A value of the pressure is sought for which H4CSN2 (Pnma) has a lattice parameter a of 6.784 Å, within 0.040 Å. The lattice parameter a is calculated with r2SCAN+D4 using the unnamed code. No settings other than 0, 1.5, 3 and 4.5 GPa are available for runs.

Starting at 0 GPa, the calculation yields 7.429 Å. A value that is too high has been obtained up to this point. Given that pressure usually shortens the lattice parameters, the next run is made at 1.5 GPa. The result is 7.051 Å. A linear estimate from the last two results places the target near 2.6 GPa. The closest setting available is 3 GPa, which yields 6.799 Å. With this result inside the tolerance, the search is complete after three runs.